I searched for the number of layers at which the calculated minimum direct gap of MoSe2 (R3m) equals 1.548 eV within 0.020 eV. All runs used LDA in GPAW. I could run the calculations only at the following settings: 1, 2, 3 and 5 layers.

The starting point was 1 layer, where the value came out as 1.630 eV. Since the first result, taken at the outermost setting, was too high, only one direction was left to explore. The next run used 2 layers and returned 1.543 eV. This falls within the tolerance, and the search was complete.